Task: find which of 14 crystals of four elements has a band gap of 1.366 eV, within 0.200 eV. The band gap is calculated for one candidate at a time with HSE06+D3(BJ) in VASP. Structure relaxation was done separately, with r2SCAN.

Candidates and their known mean atomic mass:

| candidate | structure | mean atomic mass (u) |
|---|---|---|
| Cd4TeSe2S | Pmm2 | 95.91 |
| InGaZnO4 | R3m | 44.85 |
| Zn5TeSeS3 | Imm2 | 62.97 |
| MgZnSi2O6 | C2/c | 24.18 |
| Mg5TeSeS3 | Imm2 | 42.43 |
| AlIn4As3P2 | R3m | 77.30 |
| AlGa2As2P | Pm | 57.87 |
| Cd4TeSeS2 | P3m1 | 90.04 |
| AlGa2SbAs2 | Pm | 73.01 |
| Al2InSb2As | P3m1 | 81.20 |
| RbKIBr | P4/mmm | 82.84 |
| MgZnSiS4 | Imma | 35.14 |
| In3AsPN | Cm | 77.39 |
| Ga2In4As3P3 | Cm | 76.37 |

In earlier results on crystals of four elements, mean atomic masses and band gaps mostly move in opposite directions, a higher mean atomic mass going with a smaller band gap. The search relies on this.

The search starts with RbKIBr, whose band gap comes out as 5.120 eV. To lower the result, Cd4TeSe2S is tried, with a higher mean atomic mass of 95.91 u. It gives 1.271 eV. This crystal is the match, found after two runs.